## The minimum optical phonon frequency across crystals of space group R3m: finding a match

Our goal is a crystal with a minimum optical phonon frequency of 46 cm⁻¹, within 3 cm⁻¹, among 9 crystals of space group R3m. With PET-MAD-S 1.6 in UPET, we calculate one candidate at a time until we find one.

From earlier calculations we know the bulk modulus of each candidate, and these values are collected in the table that follows.

\begin{tabular}{lr}
\hline
candidate & bulk modulus (GPa) \\
\hline
HfWMoC2 & 244.80 \\
Ga5Sb3P2 & 57.55 \\
Mg2Cd2HgS5 & 58.05 \\
Sc3AlInN5 & 209.27 \\
Mg2Cd2HgTe5 & 36.70 \\
NaAgIBr & 27.02 \\
Ga6BSb7 & 53.32 \\
Si9Ge5 & 80.99 \\
Mg2Cd2HgSe5 & 47.62 \\
\hline
\end{tabular}

The choice of candidates is guided by earlier results for crystals of space group R3m, in which a higher bulk modulus mostly comes with a higher minimum optical phonon frequency. As a first candidate we take Mg2Cd2HgS5, which gives 24 cm⁻¹. Because the value is below the target, we look for a higher bulk modulus and take Si9Ge5 (80.99 GPa). Its result is 46 cm⁻¹. The search among the crystals is complete, since this one meets the target of 46 cm⁻¹.